## Adjusting pressure to reach a target volume per atom for BaSrCoNiO5 (Pmmm)

This search looks for the pressure at which the volume per atom of BaSrCoNiO5 (Pmmm) equals 12.82 Å³ within 0.04 Å³. Each run is a PBE+U calculation in VASP 6.6.1. Only the following settings can be used for a run: 0, 2, 4 and 8 GPa.

Starting at 0 GPa, I get 13.05 Å³.
The value so far is too high. Since pressure lowers the volume per atom, I moved to 4 GPa, which gave 12.63 Å³.
The straight line through the last two results crosses the target at about 2.2 GPa. At the nearest setting, 2 GPa, I get 12.83 Å³.
The value is within the tolerance, which completes the search in three runs.